Identifying a crystal of suitable minimum direct gap among crystals that contain germanium

This section searches 16 crystals that contain germanium for a minimum direct gap of 1.925 eV, with a tolerance of 0.100 eV. Each candidate is calculated in turn with SCAN using VASP 6.6.1.

The following table reports the formation energy of each candidate from earlier calculations.

| candidate | structure | formation energy (eV/atom) |
|---|---|---|
| SiGe9 | Imm2 | 0.01 |
| HfSiGeO6 | P2 | −2.77 |
| Ge2SeSO6 | Pm | −1.08 |
| Si2GeSnO8 | Cmmm | −2.33 |
| SrAlGeH | P3m1 | −0.60 |
| Ge6Te5Se | Cm | −0.07 |
| Si3Ge5Sn2 | I-4m2 | 0.09 |
| MgGeN2 | P3m1 | −0.55 |
| Si5Ge | I-4m2 | 0.01 |
| Hf4NiPt3Ge4 | R3m | −1.17 |
| SiGePbO6 | P2 | −1.70 |
| HfGe2SnO8 | Cmmm | −2.32 |
| Ti4NiPt3Ge4 | R3m | −1.08 |
| Si2GeSn | P-4m2 | 0.15 |
| SiGe | Pmc2_1 | 0.02 |
| GeSnSeS | R3m | −0.28 |

Among crystals that contain germanium, a higher formation energy mostly goes with a smaller value of minimum direct gap, according to earlier results. The search makes use of this.

The search starts with SiGe, whose minimum direct gap comes out as 0.840 eV. Too low a value calls for a lower formation energy, so MgGeN2 (−0.55 eV/atom) follows. It gives 0.469 eV. The result for MgGeN2 moved away from the target, against the rule of thumb, so the formation energy does not account for everything. The search continues. To raise the value, the next candidate is SiGePbO6, with a lower formation energy of −1.70 eV/atom. Its result is 1.975 eV. The crystal therefore meets the requirement, and no further candidate is examined.